Which of the crystals of two elements has the Young's modulus we want?

The task is to find, among 10 crystals of two elements, a crystal whose Young's modulus is 153.0 GPa within 5.0 GPa. I run rev-vdW-DF2 in Quantum ESPRESSO for one candidate after another. For each candidate, the mean nearest-neighbour distance is known from earlier work, and I collect the values in the following table.

```
candidate  structure  mean nearest-neighbour distance (Å)
AuI         P4_2/ncm                                2.649
InCl            Cmcm                                2.877
GeS             Pnma                                2.462
BN               R3m                                1.450
BP          P6_3/mmc                                1.856
ZrSe2      CdI2 type                                2.695
HC             P-3m1                                1.119
SiS2            Ibam                                2.153
AlN            P-6m2                                1.823
ZnO         P4_2/mnm                                1.950
```

To pick candidates, I rely on what earlier results show for crystals of two elements: those with a larger mean nearest-neighbour distance mostly have a lower Young's modulus.

I begin the search with SiS2 and obtain 19.7 GPa. I need a higher value, so I go to a crystal with a smaller mean nearest-neighbour distance. For HC, with 1.119 Å, I get 155.7 GPa. This is the crystal I was after, which ends the search.